**Screening crystals that contain selenium by band gap**

This entry searches 12 crystals that contain selenium for one whose band gap is 0.53 eV to within 0.08 eV. Candidates are calculated one after another with HSE06, using VASP. All structures were first relaxed with r2SCAN, and the properties were then calculated on those geometries.

What is known beforehand is the mean atomic mass of each candidate, as given below.

<table>
<tr><th>candidate</th><th>structure</th><th>mean atomic mass (u)</th></tr>
<tr><td>GaSe</td><td>Pnnm</td><td>74</td></tr>
<tr><td>InSe</td><td>Pnnm</td><td>97</td></tr>
<tr><td>MnInAsSe</td><td>R3m</td><td>81</td></tr>
<tr><td>Se2C</td><td>C222_1</td><td>57</td></tr>
<tr><td>Ag3Bi2SbSe6</td><td>P-3m1</td><td>111</td></tr>
<tr><td>TaNbSe5</td><td>Pm</td><td>96</td></tr>
<tr><td>InAgSe2</td><td>Amm2</td><td>95</td></tr>
<tr><td>In5AuSe8</td><td>F-43m</td><td>100</td></tr>
<tr><td>Sn2Se3S</td><td>R-3m</td><td>84</td></tr>
<tr><td>Ag2HgGeSe4</td><td>I-42m</td><td>101</td></tr>
<tr><td>Zn2BeSe2S</td><td>Imm2</td><td>55</td></tr>
<tr><td>HfSe2</td><td>Pca2_1</td><td>112</td></tr>
</table>

Earlier results for crystals that contain selenium show that those with a higher mean atomic mass mostly have a smaller band gap, and this guides the choice of candidates. First to be calculated is Zn2BeSe2S, which comes out at 3.20 eV. That is too high, so a crystal with a higher mean atomic mass is chosen next: Ag3Bi2SbSe6, whose mean atomic mass is 111 u. It gives 0.50 eV. The value is close enough to the target of 0.53 eV, so the search ends with this crystal.